Using PBE+D3(BJ) in GPAW 26.7.0, candidates from 12 crystals of three elements are calculated one after the other until one has a volume per atom within 0.7 Å³ of 19.9 Å³. Already available for every candidate is the mean atomic mass, listed here.

| candidate | structure | mean atomic mass (u) |
|---|---|---|
| Hg2AsI | R3m | 151 |
| CaMg2Bi2 | P-3m1 | 101 |
| MoTeS | R3m | 85 |
| W2TeSe3 | P-6m2 | 122 |
| ZrTiI8 | P2 | 115 |
| NbAsS4 | P-6m2 | 49 |
| AsPF10 | P-1 | 25 |
| MgCdTe2 | R3m | 98 |
| BiSbSe3 | R3m | 114 |
| AlB5P6 | P-6m2 | 22 |
| Hf2TiS6 | C2/m | 66 |
| Mo2SeS3 | Pm | 61 |

Among crystals of three elements, a higher mean atomic mass has mostly gone with a larger volume per atom in earlier results, so the choice is made with that in mind.

The search starts with BiSbSe3, whose volume per atom comes out at 27.1 Å³. Above target, so the next pick is MoTeS, whose mean atomic mass, 85 u, is lower. Result: 20.0 Å³. Close enough to 19.9 Å³. This crystal is the one, found after two runs.